**Search for the biaxial strain in the (0001) plane that gives Ga4TeSe2S (R3m) the wanted density**

At which biaxial strain in the (0001) plane does the density of Ga4TeSe2S (R3m) reach 4.786 g/cm³, within 0.010 g/cm³? This was determined with PBE+D3(BJ) calculations in VASP. At 0, +1.5, +3 and +4.5 %, and at no other setting, runs could be performed.

At 0 %, the initial value is 4.968 g/cm³. It is known that stretching a crystal usually lowers its density. With the current value too high, +1.5 % is chosen next and yields 4.874 g/cm³.

The linear estimate based on the last two runs is about +2.9 %. Running at the nearest available setting, +3 %, yields 4.783 g/cm³. The result meets the target of 4.786 g/cm³ within the tolerance, which ends the search.